Finding the strain along [111] under uniaxial stress that gives BeSe (zinc blende) the wanted mean nearest-neighbour distance

The goal is a mean nearest-neighbour distance of 2.182 Å for BeSe (zinc blende), within 0.003 Å. We vary the strain along [111] under uniaxial stress and calculate each setting with rSCAN in VASP. Only -3.6, -2.4, -1.2 and 0 % are available as settings for the runs.

Our first run uses 0 % and returns 2.233 Å. The current value is too high. Physics tells us that stretching a crystal usually moves its atoms apart. On that basis we pick −1.2 % next and get 2.215 Å. A straight line through the last two points meets the target at roughly −3.4 %. At −3.6 %, the nearest setting, we get 2.183 Å. That is close enough to the target of 2.182 Å, and the search ends.

The table below lists every run described above, in the order we made them.

```
strain (%)  mean nearest-neighbour distance (Å)
0                                         2.233
−1.2                                      2.215
−3.6                                      2.183
```